Here the question is which of 13 crystals of space group C2/m gives a density of 2.83 g/cm³. A deviation of 0.30 g/cm³ is allowed. The density is calculated candidate by candidate, using PBE in VASP.

No calculation is needed for the mean atomic mass. It is known for every candidate, as listed.

```
candidate  mean atomic mass (u)
MgScC2N2                  20.22
Ca2Mg3C2                  25.30
AlNi5                     53.41
ZrTa2C2                   95.43
Be2CdO3                   29.74
TiO3                      23.97
PbO2                      79.73
Li3Cd2Pb2                 94.29
Sb2Te4O                  109.99
NbTe2                    116.04
KC                        25.55
Li2Si3                    19.63
MnCuO2                    37.62
```

Among crystals of space group C2/m, a higher mean atomic mass mostly goes with a higher density. Earlier results show this. We use it to pick the next candidate.

1. The first candidate is MnCuO2. Its density comes out at 5.26 g/cm³.
2. This lies above the target. A lower mean atomic mass should help. Li2Si3 is taken next, with a mean atomic mass of 19.63 u. The result is 2.26 g/cm³.
3. Draw a straight line through the last two results. It reaches the target near a mean atomic mass of 23.05 u. The closest remaining candidate is TiO3, with 23.97 u. Its result is 2.84 g/cm³.

That is close enough to 2.83 g/cm³. So this crystal is the answer. It took three runs.